Si (I4/mmm): which share of Si replaced by Ge gave the mean nearest-neighbour distance we were after

We used LAMMPS with Tersoff to work out which share of Si replaced by Ge gave Si (I4/mmm) a mean nearest-neighbour distance of 2.36 Å, allowing 0.01 Å either way. Only the settings 0, 25, 62.5, 87.5 and 100 % are admissible for the calculations.

We opened with a run at 62.5 %. It returned 2.40 Å. Since the result was too high and one run said nothing about the direction, the next run went at 25 %. It came out at 2.36 Å. That fell inside the tolerance, and we were done after two runs.